Take 10 crystals of space group R3. We look for a minimum direct gap of 1.17 eV, with a tolerance of 0.10 eV. We calculate one crystal after another with PBE in GPAW 26.7.0. The geometries were fixed in advance. They had been relaxed with r2SCAN.

Before any run, we have the mean atomic mass of each candidate. It is listed below.

```
candidate   mean atomic mass (u)
ScAl2InO6                     31
MgCdGeSnO6                    42
Mg2SiGeO6                     25
MgHf2ZnO6                     54
Al2Hg3S6                      77
Zn3SeS2                       57
MgHfCdGeO6                    48
Zn3Al2S6                      40
Mg3Al2S6                      29
Mg2HfGeO6                     40
```

Earlier results for crystals of space group R3 show a trend. Those with a higher mean atomic mass mostly have a smaller minimum direct gap. We use this to guide the choice.

First up is Zn3SeS2, which gives 1.79 eV. Too high. We move to Al2Hg3S6, whose mean atomic mass is higher at 77 u. That gives 1.14 eV. That is close enough to the target. This crystal is the one, and it took two runs to find.